Our task is to find the pressure for which the volume per atom of Si2GeO6 (C222) comes to 10.191 Å³, allowing a deviation of 0.200 Å³. The calculations are done with PBE in VASP 6.6.1. The available settings are 0, 5, 10 and 20 GPa. Any answer therefore has to be one of these values.

To start, we try 0 GPa, which gives 14.893 Å³. The result so far is too high. Since pressure lowers the volume per atom, the next setting should lie on the side that corrects this, so we ran 5 GPa, which gave 14.283 Å³. Since the last step helped but did not reach the target, we take 10 GPa, further along, and get 13.712 Å³. We moved in the right direction but stopped short of the target. Going on to 20 GPa gives 10.252 Å³. This meets the target within the tolerance, and the search stops here. All together, four runs were made.